At which strain along [001] under uniaxial stress does the volume per atom of NbMo5N6 (C2/m) equal 10.209 Å³, within 0.020 Å³? PET-OMat-S calculations in UPET are used to answer this. Runs are available at -3, -1.5, 0, +1.5 and +3 % and at no intermediate or further settings.

The first run, at -3 %, gives 10.066 Å³. The result so far is too low. Since stretching a crystal usually gives it more volume, the next run used -1.5 %, which gave 10.137 Å³. A linear estimate based on the last two runs gives 0.0 %. This is rounded to the nearest available setting, 0 %, which gives 10.214 Å³. This is sufficiently close to the target of 10.209 Å³, so the search ends after three runs.